One of 15 crystals of space group I-4m2 is to be found whose minimum optical phonon frequency is 49.9 cm⁻¹, to within 3.0 cm⁻¹. PBEsol calculations in the unnamed plane-wave code treat one candidate at a time.

From earlier calculations, the candidates have the following bulk moduli:

| candidate | bulk modulus (GPa) |
|---|---|
| TiPtRuSi2 | 200.20 |
| AlGa2In2N5 | 167.02 |
| SrNiAgAs2 | 80.70 |
| Zn3Te2Se | 54.46 |
| AlGa2In2As5 | 63.67 |
| LaTaSi2O8 | 193.94 |
| ZnGaCuIr | 188.44 |
| In5As2P3 | 61.72 |
| Ga2InP3 | 77.89 |
| HfNiRuSi2 | 203.07 |
| Cd5S4O | 67.66 |
| LuTaSi2O8 | 221.96 |
| AlGa2In2P5 | 77.29 |
| ZrHf2NbN4 | 290.19 |
| MgZn2Hg2Te5 | 43.57 |

In earlier results for crystals of space group I-4m2, bulk moduli and minimum optical phonon frequencies mostly rise together. A higher bulk modulus thus suggests a higher minimum optical phonon frequency.

The search starts with LuTaSi2O8, which gives 121.5 cm⁻¹. Too high, so next a crystal with a lower bulk modulus: Zn3Te2Se, at 54.46 GPa. It gives 50.7 cm⁻¹. That is the crystal we were looking for, found after two runs.